The question is this. At what biaxial strain in the (001) plane does the minimum direct gap of SiGe3O8 (Immm) reach 2.154 eV, within 0.040 eV? We answer it with PBE calculations in VASP. The available settings are -3, -2, -1 and 0 %. No others can be run.

At 0 %, the starting point, the value is 1.908 eV. Starting at an extreme setting gave a value that was too low. Only one direction is now open. The next run uses −1 % and returns 2.165 eV. The target is met, so the search finishes. To hit 2.154 eV exactly, one would need about −0.96 %, by interpolation between the runs.